**Target effective electron mass in crystals of space group P31m**

The task is to find, among 13 crystals of space group P31m, one with an effective electron mass of 0.095 mₑ, within 0.010 mₑ. Candidates are calculated one by one with PBE in the unnamed plane-wave code.

For each candidate, the band gap is known from earlier calculations. The table shows these values.

\begin{tabular}{lr}
\hline
candidate & band gap (eV) \\
\hline
GaIn5P6 & 0.590 \\
Al3In3SbAs2P3 & 0.296 \\
Zn6Te3SeS2 & 0.324 \\
B6P5N & 0.884 \\
Mg2ZnSi3N6 & 1.212 \\
Cd6TeSe2S3 & 0.512 \\
Al2GaIn3As3P3 & 0.364 \\
NaLi2Cu3Cl6 & 1.267 \\
Mg2Zn3CdO6 & 1.236 \\
Ga5InAs3P3 & 0.364 \\
MgZn3Cd2O6 & 0.692 \\
Zn6Te3Se2S & 0.391 \\
Cd6Te2SeS3 & 0.296 \\
\hline
\end{tabular}

The choice is guided by earlier results. For crystals of space group P31m, a larger band gap mostly means a larger effective electron mass.

1. For the first candidate, Cd6Te2SeS3, the effective electron mass is 0.068 mₑ.
2. Too low. Next comes Zn6Te3Se2S, whose band gap is larger at 0.391 eV. Its result is 0.091 mₑ.

The result matches the target within the tolerance. The search ends with this crystal after two runs.